Calculations with CHGNet 0.3.0 in the chgnet package are used to find the strain along [0001] under uniaxial stress at which NiAs (NiAs type) has a uniaxial stress of -1.30 GPa, within 0.10 GPa. Runs are restricted to -1.5, -0.75, +0.75 and +1.5 %.

At +1.5 %, a value of 1.22 GPa is obtained in the first run. Because more stretching needs more tensile stress, and the value so far is too high, the search was moved to -0.75 %. A value of -0.62 GPa was found. From a straight line through the two most recent results, the target is expected near -1.58 %. At -1.5 %, the closest available setting, -1.34 GPa is obtained. This is within the tolerance, and the search ends after three runs.